Which of 11 crystals of space group P4/mmm has a minimum direct gap of 1.56 eV, within 0.10 eV? We calculate the minimum direct gap for one candidate at a time, with AM05 in VASP. A separate method, PBE, was used earlier to relax the crystal structures. For each candidate, the table shows its known mean atomic mass.

```
candidate,mean atomic mass (u)
Ba2ZrPbO6,67
Ti2SnPb3O9,65
HfTi2Pb3O9,69
LuYSc2O6,45
Ba2ZrTiO6,51
ZrTi2Pb3O9,64
Cs2SnPbBr6,107
CaCdF4,38
Ba2HfPbO6,76
Ba3Ti2SnO9,51
LuYAl2O6,41
```

A rule of thumb guides the next pick. In earlier results for crystals of space group P4/mmm, those with a higher mean atomic mass mostly have a smaller minimum direct gap.

CaCdF4 comes first. It gives 4.21 eV. The result is above the target. We turn to a crystal with a higher mean atomic mass: Ba2HfPbO6, at 76 u. Its result is 0.55 eV. The result is below the target. We turn to a crystal with a lower mean atomic mass: ZrTi2Pb3O9, at 64 u. Its result is 1.62 eV. The result is within the tolerance of the target value. This crystal is the answer.